One candidate at a time, LDA runs in FLEUR MaX-R8.1 look for a crystal among 11 crystals of space group R-3 with a band gap of 2.1 eV, within 0.2 eV. Before these calculations, the crystal structures had been relaxed with PBE.

Already known for all candidates is the mean atomic mass:

| candidate | mean atomic mass (u) |
|---|---|
| AlGaBi2O6 | 61.07 |
| Ge | 72.63 |
| CaLa2TiO6 | 46.18 |
| La2AlGaO6 | 47.05 |
| AgNbO3 | 49.75 |
| Sc3GaO6 | 30.06 |
| KSbO3 | 41.77 |
| Sn | 118.71 |
| AlGaO3 | 28.94 |
| MgSnO3 | 38.20 |
| Cu2IrOsO6 | 60.55 |

Earlier results for crystals of space group R-3 show that a higher mean atomic mass mostly goes with a smaller band gap, which guides the choice. First candidate: KSbO3, with a band gap of 2.5 eV. The result is too high. Next comes La2AlGaO6, whose mean atomic mass is higher (47.05 u). It gives 4.3 eV. Moving away from the target, La2AlGaO6 shows that mean atomic mass is not the only factor. The search goes on. To come down, the next choice is Ge, whose mean atomic mass of 72.63 u is higher. It gives 0.0 eV. The linear estimate from the last two results is a mean atomic mass of about 60.14 u. The closest remaining candidate is Cu2IrOsO6, at 60.55 u: 0.0 eV. To go up, the next choice is AgNbO3, whose mean atomic mass of 49.75 u is lower. It gives 2.1 eV. The result for AgNbO3, 2.1 eV, lies close enough to 2.1 eV. This took five runs.